### Matching a wanted net spin moment per atom within crystals that contain iron

Which of 11 crystals that contain iron has a net spin moment per atom of 1.61 μB, within 0.05 μB? We answer this one candidate at a time. Each calculation uses PW91 in FLEUR. The structures used here come from a relaxation with PBE.

From earlier calculations we have the following densities of states near the Fermi level.

```
candidate            DOS within 0.2 eV of the Fermi level (states/eV per atom)
InFePd6 (P4/mmm)                                                          0.72
FeNi2Rh (P3m1)                                                            1.54
FePd2 (P-3m1)                                                             0.80
MnFeB2 (Amm2)                                                             0.54
FePt2 (P-3m1)                                                             0.79
FeNi2Mo (P4/mmm)                                                          0.80
FeCoPd2 (Cmmm)                                                            0.93
FeCo (R-3m)                                                               1.10
MnFePd6 (P4/mmm)                                                          0.75
FeSi (P6/mmm)                                                             0.71
Fe4CoNi2Pt (P4/mmm)                                                       1.09
```

The choice rests on earlier results for crystals that contain iron. There, a higher density of states near the Fermi level mostly comes with a larger net spin moment per atom.

FePd2 is calculated first. Its net spin moment per atom is 1.22 μB. This is too low. So a crystal with a higher density of states near the Fermi level comes next. That is FeCoPd2, with a density of states near the Fermi level of 0.93 states/eV per atom. It gives 1.40 μB. The linear estimate from the last two results is a density of states near the Fermi level of about 1.08 states/eV per atom. The closest remaining candidate is Fe4CoNi2Pt, with 1.09 states/eV per atom. Its result is 1.84 μB. Conclusion: the search finds no crystal. The target is 1.61 μB. By the results and the search rule, this requires a density of states near the Fermi level between 0.93 states/eV per atom and 1.09 states/eV per atom. No untried candidate has a density of states near the Fermi level in that range. FeCoPd2 came closest, with 1.40 μB.